Which of 12 films with (11-20) faces comes to an electron affinity of 2.883 eV, within 0.090 eV, is found by calculating the candidates one after another with PBEsol in Quantum ESPRESSO. These calculations start from structures that had already been relaxed, using PBE rather than the method applied here.

Here is the band gap for each candidate, as found in earlier calculations.

\begin{tabular}{lrrr}
\hline
candidate & crystal structure & film & band gap (eV) \\
\hline
MgO(11-20) & P6\_3/mmc & 8.8 Å & 3.0 \\
YAlO3(11-20) & R-3c & 10.6 Å & 4.0 \\
GeTe(11-20) & R3m & 10.6 Å & 0.6 \\
Al2AsP(11-20) & R3m & 6.0 Å & 0.3 \\
MgHgTeSe(11-20) & R3m & 13.5 Å & 0.9 \\
Li3LaSeC(11-20) & P3m1 & 8.1 Å & 1.1 \\
SrSnSe2(11-20) & R-3m & 8.8 Å & 1.5 \\
TiSiC2(11-20) & R3m & 9.6 Å & 0.7 \\
Sr4N2ClF(11-20) & – & 8 Å, Cl at the surface & 0.8 \\
Si3Sn(11-20) & R3m & 8.1 Å, H-capped & 1.1 \\
Mg2PCl(11-20) & P3m1 & 7.9 Å & 1.5 \\
AlBN2(11-20) & R3m & 5.7 Å & 2.4 \\
\hline
\end{tabular}

For films with (11-20) faces, earlier results suggest a useful rule: where the band gap is larger, the electron affinity is mostly smaller. This helps decide which candidate to try.

Starting with Mg2PCl(11-20), we find an electron affinity of 3.554 eV. To bring the value down toward the target, we take AlBN2(11-20), with a larger band gap of 2.4 eV. Its result is 2.890 eV. That result lies within the tolerance, which makes this crystal the one being sought. The search ends after two runs.